## Candidates for a given band gap from crystals that contain zinc

Among 13 crystals that contain zinc, which one has a band gap of 2.0 eV? The tolerance is 0.1 eV. Candidates are calculated one after another with PBE0 in VASP. Structural relaxation was done separately, using PBEsol.

For every candidate, the mean atomic mass is known in advance. It is listed below.

| candidate | mean atomic mass (u) |
|---|---|
| Zn3BeS4 (R3m) | 41.7 |
| KZnSb (P-6m2) | 75.4 |
| ZnO (rock salt) | 40.7 |
| ZnCd2SeS2 (P3m1) | 72.2 |
| Zn4GeBr4 (P-43m) | 72.6 |
| ZnGa4CdO8 (F-43m) | 41.8 |
| ZnGa2S4 (P1) | 47.6 |
| Zn5TeSeS3 (Imm2) | 63.0 |
| TiZnO3 (R-3c) | 32.2 |
| ZnNi3O4 (R-3m) | 38.2 |
| ZnGa2S4 (Ama2) | 47.6 |
| HfZnO3 (R3c) | 58.4 |
| MgZn2O3 (R3) | 33.8 |

Among crystals that contain zinc, a higher mean atomic mass mostly goes with a smaller band gap. The search uses this rule to choose the next candidate.

The search begins with ZnGa2S4 (Ama2), which gives a band gap of 3.4 eV. Too high, so we move to a higher mean atomic mass. The candidate is ZnCd2SeS2, at 72.2 u. The calculation yields 2.9 eV. The value is above the target. The next candidate needs a higher mean atomic mass. KZnSb has 75.4 u and gives 2.0 eV. This matches the target of 2.0 eV within the tolerance. It is the crystal that was sought.